The aim is to find, among 10 crystals of space group Cm that contain oxygen, one with a density of 4.693 g/cm³ (tolerance 0.100 g/cm³). Each candidate is calculated in turn with r2SCAN in the unnamed plane-wave code.

The mean atomic mass is already known for all candidates:

```
candidate        mean atomic mass (u)
ScInO3                          41.55
Zn5CdO6                         44.61
NbW3O8                          64.37
Y2HfSiO7                        45.13
Ta2VMoO8                        53.07
Y2ZrSiO7                        37.19
Li4Nb3Mn3Te2O16                 35.09
YAl3O6                          26.58
AlGa2BiO6                       47.14
Y2TiSiO7                        33.25
```

The choice is guided by earlier results for crystals of space group Cm that contain oxygen: where the mean atomic mass is higher, the density is mostly higher. We start with NbW3O8, which gives 8.601 g/cm³. Too high. Next is Li4Nb3Mn3Te2O16, with the lower mean atomic mass of 35.09 u, giving 4.723 g/cm³. This lies close enough to the target of 4.693 g/cm³, which makes this crystal the answer.